Searching crystals of four elements for a chosen effective hole mass

We looked among 10 crystals of four elements for one whose effective hole mass came to 0.968 mₑ, within 0.040 mₑ, calculating one candidate after another with PBE in VASP. Earlier calculations had already given the band gap of each candidate, as listed below.

```
candidate	band gap (eV)
NaCuHgI4 (P222)	0.9
GaTlTeS (Pm)	0.3
TaSn2BiO6 (R-3)	2.0
Zr2SiGeO8 (Cmm2)	2.5
YAl2BiO6 (R32)	2.6
TiSi2SnO8 (Pmmn)	1.8
MnSiCO (Cm)	1.2
Y2GaInN4 (Cm)	0.8
Na3VP2Cl2 (Fmm2)	0.6
TaPb2BiS6 (C2/m)	0.5
```

Earlier results for crystals of four elements showed that those with a larger band gap mostly had a larger effective hole mass, and this guided the choice. First came GaTlTeS, and its effective hole mass turned out to be 0.906 mₑ. Too low, and the search moved to a larger band gap, choosing TaPb2BiS6 (0.5 eV), which gave 0.426 mₑ. The value for TaPb2BiS6 ended up further from the target, so the band gap evidently did not settle everything. The search proceeded. With the result too low, the next pick was MnSiCO, whose band gap was larger at 1.2 eV. It gave 1.202 mₑ. A straight line through the last two results put the target at a band gap of about 1.0 eV. Of the remaining candidates, NaCuHgI4 came nearest, with 0.9 eV, and it gave 0.970 mₑ. This crystal met the target, and the search ended there.